Target: a uniaxial stress of 3.20 GPa for Ta2Nb3C5 (Immm), within 0.70 GPa. Variable: strain along [100] under uniaxial stress. Method: revPBE in SIESTA 5.4.2. Runs can be made only at -1.5, -0.75, +0.75 and +1.5 %. Settings in between cannot be run.

First run: −0.75 %, giving −3.77 GPa. Because more stretching needs more tensile stress and the current value is too low, the next setting to try is +1.5 %. This yields 7.04 GPa. Draw a straight line through the last two results. It meets the target at roughly +0.70 %. Next run: +0.75 %, giving 3.61 GPa. That meets the tolerance, and the search stops after three runs.